Finding a target density for Ni (fcc) by varying the biaxial strain in the (111) plane

Our question is simple to state: what biaxial strain in the (111) plane brings the density of Ni (fcc) to 9.216 g/cm³, to within 0.010 g/cm³? Calculations with PBEsol in VASP will tell us. Runs are available at -0.75, 0, +0.75 and +1.5 % and at no other settings.

To begin, we try 0 %. The result is 9.401 g/cm³. It helps to recall that stretching a crystal usually lowers its density. With the value too high, this points us toward +1.5 %, which gives 9.210 g/cm³. That result is close enough to 9.216 g/cm³, and we can stop.